Goal: a mean nearest-neighbour distance of 2.451 Å, within 0.040 Å, among 11 crystals that contain hydrogen. The mean nearest-neighbour distance comes from MACE-MPA-0 calculations in MACE, one candidate at a time. Each candidate's mean atomic mass is already available and appears in the table below.

| candidate | mean atomic mass (u) |
|---|---|
| MgInH3 (cubic perovskite) | 28.43 |
| SrCeH6 (R-3m) | 29.22 |
| TaCrH (Amm2) | 77.98 |
| LiTeH (Pmc2_1) | 45.18 |
| Cs2KScH6 (Fm-3m) | 35.59 |
| NaInH2O2 (C2) | 28.64 |
| RbMgHBr2 (Pmmm) | 54.12 |
| BaInCuH6 (F-43m) | 35.75 |
| FeH2SeO5 (C2/c) | 24.09 |
| YHO2 (Pmn2_1) | 30.48 |
| LaH (NiAs type) | 69.96 |

For crystals that contain hydrogen, those whose mean atomic mass is higher have mostly had a mean nearest-neighbour distance that is larger as well, according to earlier results. That guides which candidate comes next.

The calculation for YHO2, the first candidate, gives 1.492 Å. The result is below the target. I turn to a crystal with a higher mean atomic mass, LaH (69.96 u), which gives 2.632 Å. Above target. The next choice is LiTeH, with a lower mean atomic mass of 45.18 u, giving 2.064 Å. That is too low, so the next candidate should have a higher mean atomic mass: RbMgHBr2, with 54.12 u. It gives 2.595 Å. Summary after four runs: the search found no crystal. With 2.451 Å as the target, the search rule and the results in hand place the wanted mean atomic mass between 45.18 u and 54.12 u, and no remaining candidate has a value there. The closest result was 2.595 Å, for RbMgHBr2.